For Si (P6_3/mmc), the biaxial strain in the (11-20) plane that brings the mean nearest-neighbour distance to 2.378 Å within 0.001 Å was sought through calculations with PBE in VASP 6.6.1. No settings other than 0, +1, +2 and +3 % can be used in the calculations.

At +3 %, the first calculation yielded 2.386 Å. Because stretching a crystal usually moves its atoms apart, a value that is too high indicates on which side the next setting should lie. Accordingly, +2 % was tried, with a result of 2.379 Å. This result is within the tolerance, so the search was concluded.